Using UPET with PET-OMat-S, the maximum zone-centre phonon frequency without LO shift is calculated for candidates from 13 crystals that contain molybdenum, one at a time, until one reaches 653.8 cm⁻¹ within 30.0 cm⁻¹. The volume per atom of each candidate is known from earlier calculations and is listed below.

```
candidate,volume per atom (Å³)
MoP (WC type),14.49
W3Mo4 (R3m),16.42
NbW2Mo (P4mm),16.53
Ti5MoN6 (C2/m),9.69
MnMoH (P3m1),9.61
W2MoO9 (P4/mmm),14.21
NbMoS4 (Cmmm),19.52
Ti2NbMoSi8 (Pmm2),14.48
IrRu2MoO8 (Cmm2),11.01
NiMoSiGe (P2_1/m),14.47
Ti2V3Mo3 (Pmm2),15.07
Ta2MoC3 (I4/mmm),10.97
Mg4MoN4 (P-43m),12.84
```

In earlier work on crystals that contain molybdenum, those with a larger volume per atom were mostly found to have a lower maximum zone-centre phonon frequency without LO shift. Candidates are picked with this in mind. First to be calculated is MnMoH, with a maximum zone-centre phonon frequency without LO shift of 924.3 cm⁻¹. This is too high, so a crystal with a larger volume per atom comes next: Mg4MoN4, whose volume per atom is 12.84 Å³. It gives 582.9 cm⁻¹. A straight line through the two most recent results gives an estimated volume per atom of 12.17 Å³ for the target. IrRu2MoO8, whose volume per atom of 11.01 Å³ is the nearest available, gives 666.5 cm⁻¹. The result is within tolerance of the target, which identifies this as the crystal sought.